Calculations with AFQMC in the unnamed code, made for one candidate at a time, are to find which of 12 crystals that contain tellurium has a cohesive energy of 3.025 eV/atom, within 0.030 eV/atom. The crystal structures had been relaxed beforehand with r2SCAN.

The search can draw on the mean atomic mass of each candidate, already known and given in the table below.

```
candidate           mean atomic mass (u)
CaTe (NiAs type)                      84
ZnTe (zinc blende)                    96
TeSeO6 (R-3)                          38
MgCdTe2 (P-3m1)                       98
BeCdTeSe (Pmm2)                       82
LiAlTe2 (P3m1)                        72
In2TeS4 (I4/m)                        69
Ga2Te3 (Imm2)                        104
LiInTe2 (P3m1)                        94
ZnCdTeSe (Pmm2)                       96
TeSO6 (R-3)                           32
HgZnTe2 (P-4m2)                      130
```

For crystals that contain tellurium, previous results indicate that the cohesive energy is mostly lower where the mean atomic mass is higher. The search uses this to select candidates.

First, HgZnTe2 is calculated. Its cohesive energy comes out as 2.019 eV/atom. The value falls short of the target, so the search moves to a lower mean atomic mass, taking LiAlTe2 (72 u). Its result is 3.235 eV/atom. A straight line through the last two results suggests a mean atomic mass near 82 u. BeCdTeSe, at 82 u, is the nearest remaining candidate and yields 3.007 eV/atom. This crystal meets the target, and the search ends after three runs.